The target is a density of 6.874 g/cm³ for Mo2TeSe3 (Imm2), within 0.010 g/cm³. We calculate with PET-MAD-S 1.6+D3(BJ) in UPET 0.3.1 to locate the biaxial strain in the (010) plane that gives it. Runs are available at -0.75, 0, +0.75 and +1.5 % and at no other setting.

The first run, at 0 %, gives 7.028 g/cm³. With the value too high, the study turns to the side that the physics favours, because stretching a crystal usually lowers its density. It runs +0.75 % and obtains 6.961 g/cm³. Drawing a straight line through the last two results places the target near +1.72 %. We take +1.5 %, the nearest setting we can use, and obtain 6.875 g/cm³. The result lies within the tolerance, which ends the search after three runs.

The following table records all runs of this study in the sequence in which we perform them.

| strain (%) | density (g/cm³) |
|---|---|
| 0 | 7.028 |
| 0.75 | 6.961 |
| 1.5 | 6.875 |